The strain along [001] under uniaxial stress required for a set mean nearest-neighbour distance in Si3Sn (Fmm2)

Exercise: at which strain along [001] under uniaxial stress does the mean nearest-neighbour distance of Si3Sn (Fmm2) reach 2.3943 Å, within 0.0008 Å? We answer this with LDA calculations in CP2K 2026.2. Consider only 0, +1, +2 and +3 %, since runs at any other setting are not possible here.

At 0 %, the calculation yields 2.3926 Å. The current result is too low. It is known that stretching a crystal usually moves its atoms apart. The search therefore moves to +2 %, which gives 2.3995 Å. Since the target falls between the values at 0 % and +2 %, we try +1 %, which lies in between, and obtain 2.3966 Å. The search ends without a setting that meets the target 2.3943 Å. The results for the neighbouring settings 0 % and +1 % bracket it, yet both lie outside the tolerance. Setting 0 % comes closest, with 2.3926 Å. By linear interpolation, the target would be reached at about +0.4 %.